Strain along [100] under uniaxial stress needed for a target mean nearest-neighbour distance in CsTiICl2 (P4/mmm)

Target: a mean nearest-neighbour distance of 2.7955 Å for CsTiICl2 (P4/mmm), within 0.0008 Å. Setting varied: strain along [100] under uniaxial stress. Method: PBEsol in GPAW. The data set covers -2.25, -1.5, -0.75 and 0 % and no other settings.

The first run, at 0 %, gives 2.8057 Å. The last value was too high. It is known that stretching a crystal usually moves its atoms apart. The next run therefore uses -0.75 %, and the result is 2.8004 Å. A linear estimate from the last two runs gives about -1.44 %. We run at the nearest setting, -1.5 %, and get 2.7953 Å. This matches the target of 2.7955 Å within the tolerance. The search stops after three runs.

All runs from this search are listed below in the order they were made.

| strain (%) | mean nearest-neighbour distance (Å) |
|---|---|
| 0 | 2.8057 |
| -0.75 | 2.8004 |
| -1.5 | 2.7953 |